This section searches 11 crystals that contain sulfur for a crystal with an effective electron mass of 0.41 mₑ, to within 0.01 mₑ. Each candidate in turn is calculated in FLEUR MaX-R8.1 with WC. Before these calculations, all structures were relaxed with PBEsol.

Each candidate has a band gap known from earlier calculations. These values appear in the following table.

```
candidate          band gap (eV)
MgS (rock salt)              2.8
ZnBeS2 (P-4m2)               2.9
Zn2Cd2SeS3 (P3m1)            0.7
CsKS (P4/nmm)                2.4
MgZn2SeS2 (P3m1)             1.7
MgZnHgS3 (P3m1)              0.8
CdS (wurtzite)               1.1
BeCdSeS (R3m)                1.8
BaPb3Se2S2 (R-3m)            0.7
Cd2SeS (P-4m2)               0.7
BaCa2S3 (P-3m1)              1.9
```

In the search that follows, one guide is the trend seen earlier for crystals that contain sulfur: where the band gap is larger, the effective electron mass is mostly larger as well.

We begin with BaPb3Se2S2, which gives 0.19 mₑ.

Below the target as it is, this result calls for a crystal with a larger band gap. The choice falls on CsKS, with 2.4 eV, which gives 0.30 mₑ.

Since the value falls short of the target, the search moves to ZnBeS2, whose band gap of 2.9 eV is larger. Its result is 0.41 mₑ.

With 0.41 mₑ, ZnBeS2 reaches the target of 0.41 mₑ within the tolerance. The search took three runs.